Our question concerns BaSi (Cmcm): what thickness of a film with (100) faces brings its density of states near the Fermi level to 0.75 states/eV per atom, give or take 0.03 states/eV per atom? To find out, we run r2SCAN calculations in VASP. Keep in mind that runs are available only at 4.9, 7.4, 9.9 and 12.3 Å, so the answer has to be one of these values.

At 12.3 Å, where we start, the calculation gives 0.56 states/eV per atom.

Run one took an extreme setting and fell short. Settings on one side are all that is left. Trying 9.9 Å gives 0.63 states/eV per atom.

The direction was right, the distance too small. Going on to 7.4 Å, we get 0.75 states/eV per atom.

That is close enough to the target of 0.75 states/eV per atom, and the search stops after three runs.